Finding the biaxial strain in the (0001) plane that gives Li3N (P6/mmm) the maximum zone-centre phonon frequency without LO shift we want

This example shows how to search for the biaxial strain in the (0001) plane that brings the maximum zone-centre phonon frequency without LO shift of Li3N (P6/mmm) to 689.1 cm⁻¹, within 0.7 cm⁻¹. Each run is an r2SCAN calculation in the unnamed plane-wave code. Runs are possible at -1, 0, +1 and +2 %, and at no other settings in between or beyond these.

At 0 %, the first run comes out at 680.7 cm⁻¹. This is below the target. To see which way to move, we need a second run, so we try +1 % and get 685.0 cm⁻¹. Fitting a straight line to the last two runs puts the target at about +2.0 %. Running at the nearest available setting, +2 %, we obtain 689.2 cm⁻¹. This is within the tolerance, so the search ends here.